Determination of the biaxial strain in the (11-20) plane that gives GeSnTeSe (R3m) the required volume per atom

At which biaxial strain in the (11-20) plane does GeSnTeSe (R3m) attain a volume per atom of 28.687 Å³, within a tolerance of 0.040 Å³? Calculations with PET-OMat-S in UPET are used to answer this. Calculations are available only at the following settings: -1, -0.5, 0, +0.5 and +1 %.

The search begins at 0 %, where the result is 28.486 Å³. With the value too low, the relation that stretching a crystal usually gives it more volume determines the side on which to continue. The run at +0.5 % returns 28.704 Å³. The result matches the target within the tolerance, and the workflow stops after two runs. The setting at which the value would equal 28.687 Å³ exactly is, by interpolation, about +0.461 %.